Data for AlN (zinc blende): pressure against volume per atom

At which volume per atom does the pressure of AlN (zinc blende) reach -3.5 GPa, within 1.0 GPa? This is determined by calculations with SVWN5 in VASP. No settings other than 9.792, 10.001, 10.209, 10.417, 10.626 and 11.042 Å³ were considered in the calculations.

A first run is made at 9.792 Å³. It gives 11.2 GPa. The next run used 10.417 Å³, which gave -2.9 GPa. This setting was chosen on the side indicated by physics, since a smaller volume means a higher pressure and the preceding value was too high. This value lies within the tolerance, so the search was concluded after two runs.